At which pressure does the change in volume per atom of CaIrO3 (Cmcm) reach -8.28 %, within 0.30 %? Calculations with PBE in VASP answer this. We can compute the crystal only at 4, 8, 12 and 16 GPa.

We start at 12 GPa and obtain -6.39 %. We are above the target but cannot yet tell which way to move, so the next run uses 4 GPa and returns -2.40 %. Fitting a straight line to the last two runs, we expect the target at about 15.8 GPa. The run at 16 GPa, the nearest setting, returns -8.10 %. That meets the target of -8.28 % within the tolerance, so no further runs are needed.